Finding a target surface energy among films that contain tungsten

Target: a surface energy of 3.02 J/m², within 0.06 J/m², among 15 films that contain tungsten. Calculations are PET-OMAD-S in UPET 0.3.1, one candidate per run.

I collected the mean nearest-neighbour distance of the candidates from earlier calculations:

\begin{tabular}{lrrr}
\hline
candidate & crystal structure & film & mean nearest-neighbour distance (Å) \\
\hline
HfWCN(11-20) & P3m1 & 7.4 Å & 2.10 \\
WMo2(100) & Fmmm & 7.8 Å & 2.63 \\
TaW2Mo(010) & Cmm2 & 4.5 Å & 2.59 \\
ZnWO4(001) & P2/c & 4.9 Å & 1.80 \\
W2Mo(10-10) & CdI2 type & 11.6 Å & 2.62 \\
WP(11-20) & WC type & 11.3 Å & 2.42 \\
WSiGe(100) & C2/m & 8.3 Å & 2.59 \\
W3MoSi8(010) & Cmmm & 11.8 Å & 2.55 \\
NbWSi4(100) & C2/m & 4.0 Å & 2.56 \\
Rh3W(0001) & P6\_3/mmc & 4.4 Å & 2.50 \\
W2Mo5(100) & C2/m & 14.0 Å & 2.62 \\
TiTa2W3(100) & P2/m & 11.2 Å & 2.65 \\
WMoSi4(010) & Cmmm & 7.8 Å & 2.54 \\
W2MoSi4Ge2(100) & Fmm2 & 6.9 Å & 2.56 \\
TiW3(100) & C2/m & 8.9 Å & 2.66 \\
\hline
\end{tabular}

For films that contain tungsten, earlier results suggest that when the mean nearest-neighbour distance is larger, the surface energy is mostly higher as well. That guides my next pick.

1. First run: TiW3(100), with a surface energy of 3.16 J/m².
2. Above target. Next candidate: W2Mo(10-10), mean nearest-neighbour distance 2.62 Å, which is smaller. It gives 3.62 J/m².
3. W2Mo(10-10) went the wrong way, contrary to the rule of thumb. Clearly the mean nearest-neighbour distance is not the only factor. To bring the value down I chose WP(11-20), whose mean nearest-neighbour distance of 2.42 Å is smaller. Its result is 2.47 J/m².
4. To bring the value up I chose TaW2Mo(010), whose mean nearest-neighbour distance of 2.59 Å is larger. Its result is 3.02 J/m².

TaW2Mo(010) comes out at 3.02 J/m², which meets the target of 3.02 J/m².